**Finding the strain along [100] under uniaxial stress that gives Hf2PtSnS8 (P2/m) a chosen density**

Using PBE+D3(BJ) in VASP 6.6.1, we look for the strain along [100] under uniaxial stress at which Hf2PtSnS8 (P2/m) has a density of 6.165 g/cm³, give or take 0.004 g/cm³. In this workflow the setting can take the values -2.4, -1.6, -0.8 and 0 % and nothing in between.

Our first setting is 0 %. The result is 6.114 g/cm³.

The current value is too low. Since stretching a crystal usually lowers its density, the next setting has to lie on the side that corrects this, which is -1.6 %. It gives 6.167 g/cm³.

Since this is close enough to 6.165 g/cm³, within the tolerance, no further runs are needed. The search took two runs in total.